Runs with LDA in Quantum ESPRESSO 7.5 determine at which biaxial strain in the (11-20) plane the density of GaN (wurtzite) equals 6.18 g/cm³, within 0.02 g/cm³. Our setup supports runs at 0, +1.2, +2.4 and +3.6 % only.

The first run, at 0 %, gives 6.27 g/cm³. The current result is too high, and stretching a crystal usually lowers its density. The next run therefore uses +2.4 % and yields 6.07 g/cm³.

From a linear estimate on the last two points, the target lies at about +1.1 %. The run at the nearest setting, +1.2 %, gives 6.17 g/cm³. This lies within the tolerance of the target, so the search ends here.